Search among films with (110) faces for a set electron affinity

Goal: among 13 films with (110) faces, find one with an electron affinity of 4.10 eV (tolerance 0.10 eV). Each candidate is calculated separately in CP2K at the PBE+D4 level. Earlier calculations give the band gap of each candidate:

| candidate | crystal structure | film | band gap (eV) |
|---|---|---|---|
| GaP(110) | zinc blende | 7.7 Å | 1.27 |
| LiH(110) | rock salt | 12.6 Å | 3.08 |
| In5P3N2(110) | – | 10 Å, N at the surface | 0.19 |
| Cd3TeSe2(110) | – | 13 Å, Te at the surface | 0.92 |
| KCl(110) | CsCl type | 10.9 Å | 4.23 |
| Cd3Se2S(110) | – | 13 Å, S at the surface | 1.14 |
| In5Sb2P3(110) | – | 10 Å, Sb at the surface | 0.17 |
| RbH(110) | rock salt | 4.2 Å | 2.33 |
| SrH2(110) | fluorite | 10.4 Å | 1.38 |
| CaSO4(110) | F-43m | 6.0 Å | 5.01 |
| SrCaSbI(110) | P4/mmm | 13.2 Å | 0.38 |
| InP(110) | – | 10 Å, P at the surface | 1.09 |
| CdSe(110) | zinc blende | 10.9 Å | 1.26 |

Guide for the choice: in earlier results for films with (110) faces, a larger band gap mostly comes with a smaller electron affinity.

1. For In5P3N2(110), taken first, the electron affinity is 4.59 eV.
2. Since the value is too high, a crystal with a larger band gap is chosen next. This is Cd3TeSe2(110), with 0.92 eV, and it gives 4.31 eV.
3. Linear estimate: target at a band gap near 1.47 eV. Of the remaining candidates, SrH2(110) at 1.38 eV comes closest. Result: 1.77 eV.
4. Drawing a straight line through the two latest points gives a band gap of roughly 0.96 eV. InP(110), with 1.09 eV, is nearest and yields 4.04 eV.

That matches. Search done after four runs.